Adjustment of strain along [001] under uniaxial stress to reach the required transverse strain of SrZrO3 (I4/mcm)

The task is to determine the strain along [001] under uniaxial stress that brings the transverse strain of SrZrO3 (I4/mcm) to 0.209 % within 0.040 %. All runs use PBE in VASP. The accessible settings are limited to -1.6, -0.8, +0.8 and +1.6 %.

Run 1 at −1.6 %: 0.456 %. The current value is too high. Since a crystal that is stretched in one direction usually shrinks across it, the next run uses −0.8 %. It gives 0.226 %. The result meets the target of 0.209 % within tolerance. The search ends after two runs.